# Search among films with (110) faces that contain phosphorus for a specified ionisation energy

Among 11 films with (110) faces that contain phosphorus, a crystal with an ionisation energy of 5.8 eV ± 0.1 eV is sought. Candidates are calculated one after another using CP2K 2026.2 at the PBE level. For each candidate, the band gap has been obtained in earlier calculations. These values are listed here.

```json
[
  {"candidate": "In2PN(110)", "crystal structure": "–", "film": "8 Å, N at the surface", "band gap (eV)": 0.2},
  {"candidate": "Ge6P2N4O3(110)", "crystal structure": "–", "film": "9 Å, P at the surface", "band gap (eV)": 0.6},
  {"candidate": "Li3PSe2S2(110)", "crystal structure": "Fmm2", "film": "11.6 Å", "band gap (eV)": 2.1},
  {"candidate": "GaP(110)", "crystal structure": "zinc blende", "film": "11.7 Å", "band gap (eV)": 1.2},
  {"candidate": "YPbPS(110)", "crystal structure": "P4/mmm", "film": "5.8 Å", "band gap (eV)": 0.4},
  {"candidate": "ZnGeP2(110)", "crystal structure": "I-42d", "film": "5.8 Å", "band gap (eV)": 0.4},
  {"candidate": "InP(110)", "crystal structure": "zinc blende", "film": "10.5 Å", "band gap (eV)": 1.1},
  {"candidate": "AlP(110)", "crystal structure": "zinc blende", "film": "15.6 Å", "band gap (eV)": 1.3},
  {"candidate": "In2AsP(110)", "crystal structure": "–", "film": "9 Å, P at the surface", "band gap (eV)": 0.8},
  {"candidate": "BP(110)", "crystal structure": "zinc blende", "film": "7.9 Å", "band gap (eV)": 0.6},
  {"candidate": "YPbPSe(110)", "crystal structure": "P4/mmm", "film": "11.8 Å", "band gap (eV)": 0.2}
]
```

Earlier results for films with (110) faces that contain phosphorus show that those with a larger band gap mostly have a higher ionisation energy. This is used to guide the choice of candidates.

The search begins with Li3PSe2S2(110), giving 6.0 eV. As the last result is too high, AlP(110), with a smaller band gap (1.3 eV), was calculated next and gave 5.7 eV. The target of 5.8 eV is thereby met within the tolerance, and this crystal is identified as the one sought.